**Screening films with (100) faces by ionisation energy**

Problem: which of 9 films with (100) faces has an ionisation energy of 5.125 eV, within 0.090 eV? The ionisation energy is calculated with PBEsol in SIESTA 5.4.2, one candidate at a time. The crystal structures were relaxed beforehand with another method, HSE06.

For each candidate, earlier calculations provide the band gap:

| candidate | crystal structure | film | band gap (eV) |
|---|---|---|---|
| LaZnPO(100) | P4/nmm | 8.0 Å | 1.359 |
| BaY2NiO5(100) | Immm | 5.6 Å | 0.198 |
| CdAg2SiTe4(100) | I-42m | 9.4 Å | 0.504 |
| Sr2MgSb2(100) | Cmc2_1 | 4.7 Å | 0.752 |
| InAg2BS4(100) | I-4 | 5.5 Å | 1.254 |
| GaAg2BS4(100) | I-4 | 11.0 Å | 1.164 |
| Ag2SiSe3(100) | Cmc2_1 | 12.0 Å | 1.240 |
| MgSn2Pb2Se5(100) | Imm2 | 8.3 Å | 1.060 |
| Zn3Hg2Se5(100) | Imm2 | 8.2 Å | 1.430 |

Earlier results for films with (100) faces show that those with a larger band gap mostly have a higher ionisation energy. This guides the choice of the next candidate.

Starting with Zn3Hg2Se5(100), the result is 5.684 eV.

The result lies above the target, so GaAg2BS4(100), whose band gap is smaller at 1.164 eV, is tried. It gives 5.525 eV.

Drawing a straight line through the last two results gives a band gap of about 0.495 eV for the target. Next, then, is CdAg2SiTe4(100) (0.504 eV), with 5.073 eV.

Here the crystal meets the target of 5.125 eV, and no further candidates need checking.